Which of 13 crystals that contain tungsten has a formation energy of −0.30 eV/atom, within 0.04 eV/atom? To answer this, the formation energy is calculated for one candidate at a time with rVV10 in the unnamed code. Each candidate's mean atomic mass, known beforehand, is given in the following table.

| candidate | mean atomic mass (u) |
|---|---|
| W3Te5S (Cm) | 136 |
| HfWTe3S (P3m1) | 130 |
| WSnSe4 (P3m1) | 103 |
| TaWMoS6 (Cm) | 73 |
| NbW3Se8 (P-6m2) | 106 |
| NbWTeSe3 (P3m1) | 107 |
| W2TeSe3 (C2/m) | 122 |
| WMoTe4 (Pmmn) | 132 |
| WMo3Te8 (Imm2) | 124 |
| ReW2MoS8 (P3m1) | 76 |
| W2Te3Se (P-3m1) | 138 |
| Zr3WSe6S2 (P3m1) | 83 |
| WSnSe2S2 (P3m1) | 87 |

Earlier results for crystals that contain tungsten show that those with a higher mean atomic mass mostly have a higher formation energy, and this guides the choice. The first candidate is WMo3Te8, with a calculated formation energy of −0.13 eV/atom. The value is above the target. Moving to a lower mean atomic mass, the search turns to NbWTeSe3 (107 u), which gives −0.48 eV/atom. A straight line through the last two results places the target at a mean atomic mass of about 116 u. Of the remaining candidates, W2TeSe3 comes closest (122 u), and it gives −0.32 eV/atom. In total three runs were needed to find the crystal that was looked for.